We searched 10 crystals of space group C2 for one with a band gap of 0.42 eV (within 0.06 eV). Candidates were calculated one after another with PBEsol in VASP 6.6.1. The formation energy of each candidate was already known from earlier calculations and is listed below.

| candidate | formation energy (eV/atom) |
|---|---|
| TaAl2W3Mo2 | −0.16 |
| Li2In4Bi2Se3S | −0.49 |
| Zr3Si3N8 | −1.28 |
| Sc4Te3Se3 | −1.31 |
| LaY3Te4O4 | −2.36 |
| NiSi | −0.37 |
| Tl3Cu5O4 | −0.45 |
| AuPdSn4Bi4 | −0.13 |
| La2TaNbO8 | −3.30 |
| MgAlInTe2S2 | −0.72 |

For crystals of space group C2, earlier results indicated that the band gap is mostly smaller where the formation energy is higher. The choice was guided by this.

1. First calculated was Tl3Cu5O4, with a band gap of 0.82 eV.
2. Too high. The next candidate, AuPdSn4Bi4, had a higher formation energy of −0.13 eV/atom and came out at 0.00 eV.
3. The last two results, on a straight line, pointed to a formation energy of about −0.29 eV/atom. Among those left, NiSi (−0.37 eV/atom) was nearest. Its result was 0.00 eV.

Between −0.45 eV/atom and −0.37 eV/atom was where the formation energy of the wanted crystal should have been, according to the search rule and the results collected. When the search ended, no candidate left untried had a formation energy in that range. The result nearest to it came from Tl3Cu5O4, at 0.82 eV.